This workflow looks for the pressure that brings the minimum direct gap of Li2Se (antifluorite) to 4.55 eV, allowing a deviation of 0.04 eV, and answers the question with HSEsol calculations in VASP. The structures used here were relaxed beforehand with PBEsol, a separate method from the one used for the properties. No runs can be made between the listed settings, which are 0, 2, 4, 6 and 8 GPa.

The search begins at 6 GPa, where the calculation gives 4.95 eV.

Because the result is too high and one run cannot tell which way to go, 2 GPa is tried as a second setting, giving 4.55 eV. This meets the target within the allowed tolerance, and the search ends with two runs in total.